Which of these 12 crystals that contain aluminium has a formation energy of -1.2789 eV/atom, within 0.1000 eV/atom? To find out, we calculate the formation energy candidate by candidate, with SevenNet-l3i5 in SevenNet. We already know the mean atomic mass of each crystal, and the table gives these values.

```
candidate   structure  mean atomic mass (u)
AlGaCu2O4        P2/c                 35.97
Sc2AlInO6       P-6m2                 32.77
Al2O3             R-3                 20.39
AlGaI6O18          P3                 44.08
AlGa5As6         P3m1                 68.76
AlN         rock salt                 20.49
Al5NiCu            Cm                 36.74
Cs2AlGaS4          C2                 61.35
TiAl3O6            R3                 22.48
Al2Cu3           R-3m                 48.92
AlIn5As4N2       Pmm2                 77.40
Al2Ru            Fddd                 51.68
```

In earlier results for crystals that contain aluminium, crystals whose mean atomic mass is higher mostly have a formation energy that is higher. This gives us a reasonable order in which to try the candidates.

Our starting candidate is Sc2AlInO6. Its formation energy turns out to be -2.8039 eV/atom. We are below the target, and a crystal with a higher mean atomic mass comes next: Cs2AlGaS4, at 61.35 u. Its result is -1.2158 eV/atom. This crystal is the one we were looking for, so the search ends here.